The task is to find, among 10 crystals of space group Cc, one with a band gap of 3.3 eV, to within 0.1 eV. Each candidate is calculated separately with PBEsol in the unnamed plane-wave code. Values of the formation energy for all candidates, known from earlier calculations, are given here.

| candidate | formation energy (eV/atom) |
|---|---|
| AlGaO3 | -2.397 |
| HfSiN2O | -1.881 |
| GaCuTeS | -0.398 |
| ZrSiN2O | -1.854 |
| Ga2TeSeS | -0.524 |
| Fe2NiC | 0.041 |
| Ni2BC | 0.141 |
| TiSiN2O | -1.760 |
| FeNi2C | 0.039 |
| Hg3SeS2 | -0.201 |

For crystals of space group Cc, previous results suggest a simple guide: where the formation energy is higher, the band gap is mostly smaller. The candidates are picked with this in mind.

For FeNi2C, the first candidate, the calculated band gap is 0.0 eV. The value is too low. A lower formation energy should help, so HfSiN2O (-1.881 eV/atom) is next. Its result is 3.7 eV. A straight line through the last two results puts the target at a formation energy of about -1.673 eV/atom. Of the candidates left, TiSiN2O comes nearest (-1.760 eV/atom), and it gives 2.5 eV. Since the result lies below the target, we turn to a crystal with a lower formation energy. This is ZrSiN2O, at -1.854 eV/atom, and it gives 3.4 eV. The search ends with this crystal, after four runs.